The task is to pick, from 13 crystals that contain tellurium, a crystal with a volume per atom of 22.759 Å³ within 0.400 Å³. We calculate the volume per atom with PET-MAD-S 1.6 in UPET, one candidate at a time.

For each candidate, the mean atomic mass is known in advance, as listed here.

\begin{tabular}{lrr}
\hline
candidate & structure & mean atomic mass (u) \\
\hline
Cd5HgTe6 & C2/m & 127 \\
Hg4PTe2Br & Pmm2 & 146 \\
Zn3Cd3Te5Se & P3m1 & 104 \\
Zn4TeSeS2 & Amm2 & 67 \\
ScCuTe2 & R-3m & 91 \\
CdHgPbTe2Se & Cm & 142 \\
SrHgTe2 & R-3m & 136 \\
Zn2Pb4Te5Se & Pm & 140 \\
Cd4Te3Se & P-43m & 114 \\
GeSb2Te4 & I-4m2 & 118 \\
SnSb2Te2S2 & I-4m2 & 97 \\
CdHg2SnTe4 & Pmmm & 143 \\
AlGaTeS2 & Pmm2 & 58 \\
\hline
\end{tabular}

Earlier results for crystals that contain tellurium show that those with a higher mean atomic mass mostly have a larger volume per atom. This guides the choice of the next candidate.

The first candidate is Zn3Cd3Te5Se, and its volume per atom comes out as 30.779 Å³. This is too high, so we turn to a crystal with a lower mean atomic mass: Zn4TeSeS2, with 67 u. It gives 22.508 Å³. It matches the target of 22.759 Å³, and the search stops with this crystal.